Selecting from crystals of three elements by band gap

Calculations with LDA in CP2K 2026.2 are used to find which of 10 crystals of three elements has a band gap of 0.6 eV to within 0.1 eV, treating one candidate at a time. All calculations used structures that had previously been relaxed with PBE. The table below gives the known mean atomic mass of every candidate.

```
candidate                  mean atomic mass (u)
Cu2BiSb (P-6m2)                           114.5
Ga2InN3 (P6_3mc)                           49.4
MnCrTe2 (P-3m1)                            90.5
Mg5ZnO6 (C2/m)                             23.6
CsMnF3 (cubic perovskite)                  49.0
MgZnF4 (P-42_1m)                           27.6
Co4GeBi (P-6m2)                            86.2
Ga5AsP4 (Imm2)                             54.7
CrMoB4 (Immm)                              31.9
Ga3InP4 (R3m)                              56.0
```

For crystals of three elements, the band gap is mostly smaller where the mean atomic mass is higher, according to earlier results. This relation informs the selection.

The first crystal taken up is CsMnF3, and its band gap is found to be 1.9 eV. To bring the result down, a candidate with a higher mean atomic mass is needed. The next calculation is for Co4GeBi, with a mean atomic mass of 86.2 u, and gives 0.0 eV. To bring the result up, a candidate with a lower mean atomic mass is needed. The next calculation is for Ga3InP4, with a mean atomic mass of 56.0 u, and gives 0.6 eV. This satisfies the tolerance, so the crystal is the one sought. The search required three runs in total.